**Matching a required shear modulus within crystals of space group Cm that contain phosphorus**

Among 12 crystals of space group Cm that contain phosphorus, I looked for one with a shear modulus of 39.53 GPa to within 3.00 GPa, running PET-MAD-S 1.6 in UPET 0.3.1 on one candidate after the other.

The formation energy of each candidate is already known from earlier calculations:

| candidate | formation energy (eV/atom) |
|---|---|
| Al5Sb2P3 | −0.484 |
| Al3Ga2InAs3P3 | −0.546 |
| AlGa3Bi3P | −0.080 |
| TaNbP4 | −0.756 |
| Al3Ga3AsP5 | −0.609 |
| Nb3AsP2 | −1.003 |
| Al6As3P2N | −0.641 |
| GaIn5P6 | −0.388 |
| In8SbAs6P | −0.348 |
| In6Sb2As2PN | −0.164 |
| K4AgAuP2 | −0.537 |
| In4Sb3P | −0.241 |

For crystals of space group Cm that contain phosphorus, earlier results link a higher formation energy to a lower shear modulus in most cases. This is used to pick the next candidate.

I started with In4Sb3P and got a shear modulus of 22.05 GPa. Since the value falls short, a candidate with a lower formation energy comes next. That is GaIn5P6 (−0.388 eV/atom), which gives 33.29 GPa. From the last two results, the linear estimate is a formation energy of about −0.470 eV/atom. Among those left, Al5Sb2P3 is nearest with −0.484 eV/atom. It gives 37.84 GPa. With this result inside the tolerance, the search is complete after three runs.